Identifying a crystal with the required band gap from among crystals that contain mercury

Which of 15 crystals that contain mercury has a band gap of 0.35 eV, within 0.04 eV? Candidates are calculated one by one, using rev-vdW-DF2 in VASP. Earlier calculations give the following values of mean nearest-neighbour distance for the candidates.

\begin{tabular}{lrr}
\hline
candidate & structure & mean nearest-neighbour distance (Å) \\
\hline
HgSnTeSe & R3m & 2.989 \\
HgPbS2 & Amm2 & 2.705 \\
CrHg2O4 & C2/c & 1.813 \\
HgF & wurtzite & 2.433 \\
HgWSO6 & P-42\_1m & 1.771 \\
HgSbAs & R3m & 2.904 \\
HgPI2N & Amm2 & 2.243 \\
HgPb3Te4 & R3m & 3.003 \\
HgZnTe2 & Pmn2\_1 & 2.650 \\
Hg2SeS & P2\_1/m & 2.445 \\
HgPbSeS & P6\_3mc & 2.697 \\
Zn3HgTe4 & R3m & 2.678 \\
HgPbSb2Te5 & P3m1 & 3.089 \\
Cd3HgTe4 & R3m & 2.845 \\
HgSnTeS & Amm2 & 2.813 \\
\hline
\end{tabular}

Earlier results for crystals that contain mercury show that those with a larger mean nearest-neighbour distance mostly have a smaller band gap. This guides the choice of candidates.

The first candidate is HgZnTe2, with a band gap of 0.85 eV. Being too high, this points towards a larger mean nearest-neighbour distance. The candidate HgPb3Te4, with a mean nearest-neighbour distance of 3.003 Å, gives 0.34 eV. That matches the target of 0.35 eV, so this is the crystal being looked for.